### Setting the mean nearest-neighbour distance of ScBO3 (R-3c) by adjusting the share of O replaced by S

I ask at which share of O replaced by S the mean nearest-neighbour distance of ScBO3 (R-3c) reaches 1.69 Å, within 0.02 Å, and answer this with r2SCAN calculations in the unnamed code. For this question I was limited to 0, 33.3, 66.7, 83.3 and 100 %.

My first run, at 33.3 %, gives 1.61 Å. The value lies below the target. With only one point I cannot tell the direction, so I try 83.3 % next and obtain 1.80 Å.

Drawing a straight line through the two most recent results, I place the target at about 54 %. The calculation at 66.7 %, the closest setting available, yields 1.70 Å. The result agrees with 1.69 Å within the tolerance, which concluded the search. In total I made three runs.